Candidates from a set of 12 crystals that contain thallium are calculated in turn, with LDA in VASP, until one has a density within 0.30 g/cm³ of 4.49 g/cm³. Known values of mean atomic mass for the candidates are listed below.

```
candidate     structure  mean atomic mass (u)
Cs2TlNiF6         Fm-3m                 64.29
Tl2ICl             R-3m                142.78
KTlTeCl6         P4/nmm                 64.86
Tl3CoAu            P3m1                173.81
Tl2SnBiAsS6          P3                 91.25
Cs4VTlP4           I222                 91.09
GaTlSe2          I4/mcm                108.01
KTlTeCl6           R-3m                 64.86
YTlTe2             R-3m                137.12
MgTl3          P6_3/mmc                159.36
CaTl3        Cu3Au type                163.30
Mg3Zr3Tl2          Amm2                 94.42
```

In earlier results for crystals that contain thallium, the mean atomic mass and the density mostly rise together: a higher mean atomic mass comes with a higher density. The search uses this.

1. For the first candidate, MgTl3, the calculated density is 10.41 g/cm³.
2. A value above the target calls for a lower mean atomic mass. The choice is KTlTeCl6 (P4/nmm), whose mean atomic mass is 64.86 u, and its result is 4.16 g/cm³.
3. The result falls short of the target. The next candidate should have a higher mean atomic mass, and Cs4VTlP4, at 91.09 u, is chosen. It yields 4.68 g/cm³.

This crystal fulfils the condition. The search ends after three runs.